The question is which pressure gives ZrNbV2Si4 (Pmm2) a lattice parameter a of 3.5324 Å, allowing a deviation of 0.0020 Å. I answer it with VASP, at the r2SCAN level. Calculations can be done at 0, 4, 8 and 12 GPa and at no other settings.

I start at 0 GPa and obtain 3.5483 Å.

The value so far is too high. Since pressure usually shortens the lattice parameters, I move to 8 GPa, which gives 3.5179 Å.

A straight line through the last two runs reaches the target at about 4.2 GPa. The nearest setting available is 4 GPa, which gives 3.5326 Å.

This meets the target of 3.5324 Å within the tolerance, so no further run is needed.